Using r2SCAN+D3(BJ) in VASP, I searched for the biaxial strain in the (001) plane at which Si4GeC3 (P-43m) has a mean nearest-neighbour distance of 1.9989 Å, within 0.0010 Å. Keep in mind that calculations could only be done for -1.6, -0.8, 0, +0.8 and +1.6 %.

At 0 %, the first calculation comes out at 1.9894 Å. So far the result is too low, and stretching a crystal usually moves its atoms apart. That points to +1.6 %, and running it gave 2.0010 Å.

With the target bracketed by 0 % and +1.6 %, a run at +0.8 % follows, giving 1.9951 Å. In the end no available setting works. The target, 1.9989 Å, lies between the results of the neighbouring settings +0.8 % and +1.6 %, and both fall outside the tolerance. +1.6 % is closest, at 2.0010 Å, and a straight-line estimate between the two puts the target near +1.32 %.